At which pressure does the density of H13C14S2N2 (P-1) come to 1.678 g/cm³, within 0.020 g/cm³? I answered this with calculations using r2SCAN+D3(BJ) in the unnamed plane-wave code. Only 0, 1.5, 3 and 4.5 GPa can be used as settings.

The first run, at 0 GPa, gives 1.443 g/cm³. I found the value to be too low. As pressure raises the density, the next setting to try was 3 GPa, and it gave 1.688 g/cm³. This is within the tolerance of the target, so I stopped the search here.